The effective electron mass of crystals of four elements: a screening study

The search covers 9 crystals of four elements, with a target effective electron mass of 0.400 mₑ and a tolerance of 0.020 mₑ. The effective electron mass of one candidate at a time is calculated with PBEsol in the unnamed code.

The table lists the band gap of the candidates, as obtained in earlier calculations.

| candidate | structure | band gap (eV) |
|---|---|---|
| ZnCd3Te2S2 | Cmm2 | 0.483 |
| Al3In2AsP4 | R3m | 1.274 |
| Li2La2Si3O10 | I4/mmm | 2.828 |
| MgHfIn2O6 | P-3m1 | 1.465 |
| LiWAsO6 | Imma | 2.433 |
| AlB5As2P4 | Cm | 0.614 |
| ScTaPb2O6 | Pmm2 | 2.447 |
| Mg2Zn2CdSe5 | Imm2 | 1.365 |
| NaLiCu2S2 | Immm | 1.501 |

In earlier results for crystals of four elements, the effective electron mass is mostly larger when the band gap is larger. This relation is used to select the next candidate.

Candidate 1 is Al3In2AsP4, and the result is 0.347 mₑ.

Since the value falls short of the target, a crystal with a larger band gap is chosen next. This is Mg2Zn2CdSe5, at 1.365 eV, which gives 0.125 mₑ.

With Mg2Zn2CdSe5, the result moved away from the target instead of toward it. The band gap evidently does not account for everything, and the search continues. Since the value falls short of the target, a crystal with a larger band gap is chosen next. This is LiWAsO6, at 2.433 eV, which gives 1.079 mₑ.

Drawing a straight line through the two latest results gives a band gap of roughly 1.673 eV. Among the candidates left, NaLiCu2S2 (1.501 eV) is closest and gives 0.413 mₑ.

This lies inside the tolerance, which identifies this crystal as the one sought.